The task is to find the biaxial strain in the (001) plane that brings the band gap of MgZnO2 (I-42d) to 2.17 eV, within 0.01 eV. Each run is a calculation with r2SCAN-L in VASP. The geometries used here come from an earlier relaxation with PBEsol. Runs are possible only at the settings -0.75, 0, +0.75 and +1.5 %.

At 0 %, the calculation gives 2.24 eV.

This is too high. One run alone does not tell us which way to go, so we try -0.75 %. It gives 2.29 eV.

We draw a straight line through the last two results. It meets the target near +1.05 %. We run at +0.75 %, the closest setting, and get 2.20 eV.

From the last two points, a straight line predicts the target at roughly +1.25 %. We choose +1.5 %, which is closest. The result is 2.17 eV.

The result agrees with the target 2.17 eV within the tolerance. We stop after four runs.

Here are all the runs in a single table. The rows follow the sequence of the work.

```
strain (%)  band gap (eV)
0                    2.24
-0.75                2.29
0.75                 2.20
1.5                  2.17
```